In this search, the setting that changes is the pressure, and the goal is a mean nearest-neighbour distance of 2.441 Å for TaCo3 (R-3m), within 0.002 Å. All runs use PET-OMAD-S in UPET 0.3.1. Only the following settings can be computed: 0, 5, 10 and 15 GPa.

Starting at 0 GPa, the calculation returns 2.460 Å.

The value so far is too high. Since pressure usually brings the atoms closer together, the next setting to try is 10 GPa, on the side this points to. It gives 2.434 Å.

The last two points, joined by a straight line, suggest about 7.3 GPa. So the next run is at 5 GPa, the nearest setting, with a result of 2.446 Å.

The target of 2.441 Å lies between the results for 5 GPa and 10 GPa, two neighbouring settings, but neither of them comes within the tolerance. The closer of the two is 5 GPa, with 2.446 Å. A straight line drawn between the two results would reach the target at about 7.1 GPa.